Among 11 crystals that contain zinc, one with a volume per atom of 31.7 Å³ ± 0.1 Å³ is sought. Each candidate is calculated in turn, using bond-order in LAMMPS 22 Jul 2025.

Known mean atomic mass for all candidates:

```json
[
  {"candidate": "ZnCd5Te6", "structure": "P31m", "mean atomic mass (u)": 116.1},
  {"candidate": "ZnCdTe2", "structure": "Pmn2_1", "mean atomic mass (u)": 108.2},
  {"candidate": "ZnCdTe2", "structure": "Pmc2_1", "mean atomic mass (u)": 108.2},
  {"candidate": "ZnCd4Te5", "structure": "Imm2", "mean atomic mass (u)": 115.3},
  {"candidate": "ZnCd3Te4", "structure": "P-43m", "mean atomic mass (u)": 114.1},
  {"candidate": "ZnCd2Te3", "structure": "I-4m2", "mean atomic mass (u)": 112.2},
  {"candidate": "Zn2CdTe3", "structure": "P3m1", "mean atomic mass (u)": 104.3},
  {"candidate": "ZnCdTe2", "structure": "R3m", "mean atomic mass (u)": 108.2},
  {"candidate": "ZnCdTe2", "structure": "P3m1", "mean atomic mass (u)": 108.2},
  {"candidate": "ZnCdTe2", "structure": "P-4m2", "mean atomic mass (u)": 108.2},
  {"candidate": "ZnTe", "structure": "wurtzite", "mean atomic mass (u)": 96.5}
]
```

For crystals that contain zinc, earlier results indicate that mean atomic masses and volumes per atom mostly rise together. Candidates are chosen accordingly. Candidate 1, ZnCdTe2 (R3m): volume per atom 30.7 Å³. Below target. ZnCd2Te3, whose mean atomic mass is higher at 112.2 u, gives 31.7 Å³. With a target of 31.7 Å³, this crystal meets the criterion, and no further crystals are needed.